Crystals that contain sodium screened for a given density

This page records a search among 13 crystals that contain sodium for a density of 3.78 g/cm³, within 0.10 g/cm³. Each candidate is calculated in turn with r2SCAN+D3(BJ)-ATM in the unnamed plane-wave code. The table below gives the known mean atomic mass of every candidate.

| candidate | structure | mean atomic mass (u) |
|---|---|---|
| Na3CuI4 | R-3m | 80 |
| NaLuSeS | I4_1md | 77 |
| K2NaAlF6 | Fm-3m | 24 |
| NaMgGaO3 | C2/c | 28 |
| NaLi3H4 | Pm-3m | 6 |
| NaNbO3 | R3m | 33 |
| CsNaPdI2Br4 | I-4m2 | 93 |
| BaNaTiBiO6 | F-43m | 51 |
| Na2LiCuSe2 | P-6m2 | 46 |
| NaCl | rock salt | 29 |
| NaBr | rock salt | 51 |
| NaMoSO | R3m | 42 |
| NaF | rock salt | 21 |

Earlier results for crystals that contain sodium show that those with a higher mean atomic mass mostly have a higher density. This was used to guide the choice of candidates.

The first candidate is NaNbO3, for which 4.40 g/cm³ is obtained. The value lies above the target, and a candidate with a lower mean atomic mass is taken: NaF (21 u), which gives 2.92 g/cm³. Following a straight line through the last two results, a mean atomic mass of about 28 u should fit. NaMgGaO3, with 28 u, is the nearest remaining and gives 4.00 g/cm³. Too high a value is found, so the search moves to a lower mean atomic mass. For K2NaAlF6, with 24 u, 3.08 g/cm³ is obtained. Search outcome: no match. According to the guiding rule and the values computed so far, the wanted crystal should have a mean atomic mass in the range 24 u to 28 u. No candidate left untested falls within this range. The closest value, 4.00 g/cm³, was given by NaMgGaO3.